The search covers 9 crystals that contain tellurium and seeks a Fermi velocity of 3.9 ×10⁵ m/s, within 0.1 ×10⁵ m/s, using AM05 in SIESTA for one candidate after another. The calculations use crystal structures relaxed beforehand with another method, PBEsol.

Below, the table shows the mean atomic mass of each candidate, available beforehand.

```
candidate,mean atomic mass (u)
CrAuTe2 (P-3m1),126.0
CrCuTe2 (P-3m1),92.7
RbMnTe2 (I-4m2),98.9
Mn2TeSe (P-6m2),79.1
CrAgTe2 (P-3m1),103.8
MnFeTe2 (P-3m1),91.5
Fe2TeSe (P-6m2),79.6
Ni2TeSe (P-6m2),81.0
Zn2TeSe (P-6m2),84.3
```

Earlier results for crystals that contain tellurium show that those with a higher mean atomic mass mostly have a higher Fermi velocity. This guides the choice of candidates. The search starts with MnFeTe2, whose Fermi velocity comes out at 3.4 ×10⁵ m/s. Too low. A candidate with a higher mean atomic mass follows, namely RbMnTe2 at 98.9 u, and yields 3.9 ×10⁵ m/s. This crystal is the one the search looks for, so the search stops here.